A target effective electron mass among crystals that contain phosphorus

Among 10 crystals that contain phosphorus, I look for one with an effective electron mass of 0.346 mₑ, allowing 0.010 mₑ either way. Each candidate is calculated separately with r2SCAN in the unnamed plane-wave code. From earlier calculations I already know the band gap of each candidate:

\begin{tabular}{lrr}
\hline
candidate & structure & band gap (eV) \\
\hline
Al3Ga2InP6 & P31m & 1.86 \\
Al3In2AsP4 & R3m & 1.70 \\
Ga3SbAsP & Cm & 0.58 \\
Na4Mg4Sb3P & Cm & 0.96 \\
Ga4In2As3P3 & Cm & 1.12 \\
AlGa4Sb3AsP & Cm & 0.81 \\
MgGePN & P3m1 & 1.67 \\
GaIn4As2P3 & Imm2 & 0.64 \\
Ga2BP3 & Cmc2\_1 & 1.42 \\
CdSiP2 & I-42d & 1.60 \\
\hline
\end{tabular}

For crystals that contain phosphorus, earlier results suggest that the effective electron mass is mostly larger where the band gap is larger. I let this guide the search.

First I calculate Ga2BP3, which gives 0.305 mₑ. That is too low, so I turn to a crystal with a larger band gap: CdSiP2, whose band gap is 1.60 eV. It gives 0.341 mₑ. This crystal meets the requirement, so no further candidates need to be checked.